Here is the search for an effective hole mass of 1.97 mₑ, within 0.07 mₑ, among 11 crystals that contain sulfur. The effective hole mass was calculated for one candidate at a time, with PBE in VASP. The candidates' band gaps, from calculations done earlier, are set out in this table:

| candidate | structure | band gap (eV) |
|---|---|---|
| ScCuS2 | P3m1 | 0.9 |
| La2SO6 | C2/c | 4.8 |
| Tl3AsSeS2 | Cm | 1.1 |
| Cd8Te3Se2S3 | Pm | 0.4 |
| MgCd5Te3Se2S | Cm | 0.5 |
| BePb4Se4S | I4mm | 0.5 |
| ZnPb4Se4S | I4mm | 0.4 |
| HfSnS4 | I-4 | 1.5 |
| Mg4CdS5 | R3m | 2.3 |
| HgPb3Se2S2 | Cm | 0.5 |
| Be3Cd3Se5S | P3m1 | 0.9 |

I chose candidates with one trend in mind: in earlier results for crystals that contain sulfur, those with a larger band gap tend to have a larger effective hole mass.

I started with ScCuS2, which came out at 0.49 mₑ.

Since the result is below the target, I picked Mg4CdS5, whose band gap is larger, at 2.3 eV. It came out at 0.64 mₑ.

Too low, so I moved to a crystal with a larger band gap, namely La2SO6 (4.8 eV), which gave 3.23 mₑ.

No luck, I'm sorry to say. The search is done, and whilst the results and the guiding rule suggest a band gap somewhere from 2.3 eV to 4.8 eV, there isn't an untried candidate within those bounds. Of everything tested, La2SO6 came nearest, at 3.23 mₑ.